A crystal with a set mean nearest-neighbour distance, chosen from crystals of space group Pnnm

Which of 9 crystals of space group Pnnm has a mean nearest-neighbour distance of 2.5457 Å, within 0.0200 Å? The mean nearest-neighbour distance is calculated with MACE-MPA-0 in MACE, one candidate at a time. The candidates are listed below together with their known mean atomic masses.

```
candidate  mean atomic mass (u)
PtSi2                      83.8
IrS2                       85.4
Mg3B2Se6                   51.7
FeS2                       40.0
OsP2                       84.1
FeTe2                     103.7
LaAuS2                    100.0
Mg3B2O6                    17.3
MoSb2                     113.2
```

The search is guided by earlier results for crystals of space group Pnnm, in which those with a higher mean atomic mass mostly also have a larger mean nearest-neighbour distance.

The first result is that of PtSi2: 2.3972 Å. This is below the target, and LaAuS2 is chosen next for its higher mean atomic mass of 100.0 u. It yields 2.4783 Å. The result lies below the target. The next candidate therefore has a higher mean atomic mass: FeTe2, at 103.7 u, which gives 2.5234 Å. With the value too low, a candidate with a higher mean atomic mass follows. MoSb2, whose mean atomic mass is 113.2 u, gives 2.7286 Å. For reference, the mean atomic mass sought lies in the interval from 103.7 u to 113.2 u, as follows from the results so far and the rule used to choose candidates. The untried candidates all lie outside this interval. The search therefore closes without a match, and the closest computed value is 2.5234 Å, for FeTe2.